Goal: find among 14 crystals that contain gallium one with a volume per atom of 12.36 Å³ within 0.80 Å³. Candidates are calculated one after another using PET-OMat-S in UPET.

The mean atomic mass is already known for every candidate:

| candidate | structure | mean atomic mass (u) |
|---|---|---|
| AlGa2As2P | I-4m2 | 57.9 |
| GaIn3Sb4 | P-43m | 112.7 |
| Al3Ga2InN6 | P3m1 | 34.9 |
| AlGa2In3Sb6 | P31m | 103.5 |
| SrGaSi | Pmna | 61.8 |
| Ga4In2As3N3 | Cm | 64.6 |
| Sc2AlGaN4 | I-4 | 30.3 |
| Al2Ga5InSb2P6 | Fmm2 | 59.2 |
| Al3Ga4InSb8 | Pm | 90.5 |
| Al2Ga3InAs4P2 | P1 | 61.6 |
| SrGa2S4 | Cccm | 50.8 |
| GaInAsP | R3m | 72.6 |
| SrZrGa4Pd4 | P4mm | 88.3 |
| KScGa8 | C2/m | 64.2 |

Earlier results for crystals that contain gallium show a trend. Those with a higher mean atomic mass mostly have a larger volume per atom. This guides the choice of the next candidate.

1. The first candidate is Al2Ga5InSb2P6. Its volume per atom comes out as 23.60 Å³.
2. The result is above the target. Sc2AlGaN4 has a lower mean atomic mass (30.3 u) and is tried next. It gives 12.84 Å³.

This crystal fits. The search is complete after two runs.